**Reaching a target mean nearest-neighbour distance in InNi2 (P6_3/mmc) by varying the pressure**

The question: at which pressure does the mean nearest-neighbour distance of InNi2 (P6_3/mmc) reach 2.484 Å, within 0.002 Å? Calculations with PET-MAD-S 1.6 in UPET answer it. Only the settings 0, 2, 4 and 6 GPa are open to us.

The starting point is 0 GPa. There the value is 2.504 Å.

At this point the value is too high. A known fact helps here: pressure usually brings the atoms closer together. It points the search toward 2 GPa. The value for 2 GPa is 2.493 Å.

Draw a straight line through the last two results. It meets the target near 3.6 GPa. We run the nearest setting, 4 GPa, and get 2.483 Å.

With 2.483 Å at 4 GPa, the target of 2.484 Å is met. The search ends after three runs.